**Biaxial strain in the (010) plane as a means of fixing the volume per atom of Cu7AgO4 (P2/m)**

This experiment determines, with PET-OMAD-S in UPET 0.3.1, the biaxial strain in the (010) plane at which Cu7AgO4 (P2/m) has a volume per atom within 0.01 Å³ of 13.00 Å³. No setting other than -0.75, 0, +0.75 and +1.5 % can be used in the runs.

Run 1, at 0 %, gives 13.03 Å³.

The current result is too high. It is known that stretching a crystal usually gives it more volume, so the search moves to -0.75 %, where the value is 13.00 Å³. This meets the target of 13.00 Å³ within the tolerance, and the search stops here.